**Finding a target uniaxial stress for Ni3PtSi4 (Cmc2_1) by varying the strain along [010] under uniaxial stress**

At which strain along [010] under uniaxial stress does the uniaxial stress of Ni3PtSi4 (Cmc2_1) reach 2.09 GPa, within 0.20 GPa? We answer this with calculations using PET-OMAD-S in UPET. Runs are available at -1.6, -0.8, +0.8 and +1.6 % and at no other settings.

The first run, at +0.8 %, gives 1.10 GPa. The result is too low, and more stretching needs more tensile stress. Following that, we choose +1.6 % for the next run and obtain 2.22 GPa. That is within the tolerance, and no further runs are needed.